Out of 11 crystals of space group P4/mmm that contain oxygen, we want the one with a density of 4.22 g/cm³, within 0.20 g/cm³. Calculations use PBEsol in the unnamed plane-wave code and treat one candidate at a time.

Below is the mean atomic mass of each candidate, known before the search starts.

| candidate | mean atomic mass (u) |
|---|---|
| Mg2ScTaO6 | 37.1 |
| LuYAl2O6 | 41.4 |
| CaSc2ZrO6 | 31.7 |
| Ba2HfTiO6 | 59.7 |
| SrCaZr2O6 | 40.6 |
| BaAgO2 | 69.3 |
| HfSnPb2O6 | 80.8 |
| TaPb2BiO6 | 90.0 |
| Sr2HfTaO6 | 63.1 |
| La2ScAlO6 | 44.6 |
| SrSc2TiO6 | 32.1 |

For crystals of space group P4/mmm that contain oxygen, earlier results suggest a simple rule: a higher mean atomic mass usually means a higher density. We let this rule steer the search.

We start with TaPb2BiO6 and obtain 9.97 g/cm³.

The value exceeds the target. Next is CaSc2ZrO6, with a lower mean atomic mass, namely 31.7 u. The calculation gives 4.31 g/cm³.

We have found the crystal we were looking for, after two runs.